### Matching a density within crystals that contain magnesium

We search 15 crystals that contain magnesium for a density of 4.519 g/cm³ within 0.100 g/cm³, running r2SCAN+D3(BJ) in VASP 6.6.1 for one candidate after another.

For all candidates, the mean atomic mass is known in advance:

```
candidate	structure	mean atomic mass (u)
MgI2	CdI2 type	92.70
MgHfO3	P4mm	50.16
Mg4I5Br3	Cm	80.95
MgSn3O4	Pmm2	55.55
Mg2SbSe2	P6_3/mmc	65.66
MgAlInO4	R3m	32.87
Mg2Ge	antifluorite	40.41
MgTiSe3	P4mm	61.82
MgTe	wurtzite	75.95
MgCl2	R-3m	31.74
Mg3H4O5	P-3m1	13.08
MgZnBrN	R3m	45.90
MgCdS2	P3m1	50.21
Li2MgCdF6	P4/mmm	26.46
MgSiN2	Pna2_1	20.10
```

The choice of candidate follows a trend seen in earlier results for crystals that contain magnesium: a higher mean atomic mass mostly comes with a higher density. Starting with Mg4I5Br3, we obtain a density of 4.244 g/cm³. Since the value is too low, we choose MgI2, whose mean atomic mass is higher at 92.70 u. The result is 4.496 g/cm³. This is the crystal the search was looking for.